Target: a minimum optical phonon frequency of 139.78 cm⁻¹, within 5.00 cm⁻¹, among 11 crystals that contain indium. Candidates are run one by one with LDA in VASP. The candidates and their known mean atomic masses:

```
candidate,structure,mean atomic mass (u)
In2CS,R3m,68.43
InBN2,R3m,38.41
YIn3,Cu3Au type,108.34
ScIn3O6,R3,48.54
ZnInGe,half-Heusler,84.28
AlGa4In3As8,R3m,78.11
In2Cd,antifluorite,114.02
YInN2,P3m1,57.94
In3AsP2,Imm2,80.22
Ga2InSb3,I-4m2,103.26
Al2GaInN4,I-4,36.82
```

Among crystals that contain indium, a higher mean atomic mass has mostly gone with a lower minimum optical phonon frequency in earlier results, and the choice follows this.

1. First: In3AsP2, with a minimum optical phonon frequency of 56.47 cm⁻¹.
2. Below the target. A lower mean atomic mass is tried with Al2GaInN4 (36.82 u), which gives 179.05 cm⁻¹.
3. The last two results, on a straight line, call for a mean atomic mass near 50.72 u. ScIn3O6 comes closest with 48.54 u and gives 137.10 cm⁻¹.

The match to 139.78 cm⁻¹ identifies this crystal as the one sought. Three runs were made in all.